For Al2GaAs2P (P3m1) we are looking for the strain along [0001] under uniaxial stress that gives a band gap of 1.30 eV, with a tolerance of 0.01 eV. The calculations use PBE in VASP. The settings we can run are -1.5, -0.75, 0, +0.75 and +1.5 %, and those are the only ones available to us.

The first run is at 0 %, and it gives 1.26 eV. The result is too low, and we need a second point to know which way to move. At +0.75 % we get 1.22 eV. From the last two runs, a linear estimate says about -0.75 %. We go to -0.75 %, as close as we can get, and the result is 1.28 eV. A straight line through the two most recent points crosses the target at about -1.25 %. Running at the nearest setting, -1.5 %, gives 1.30 eV. That is within the tolerance of the target, so the search ends here.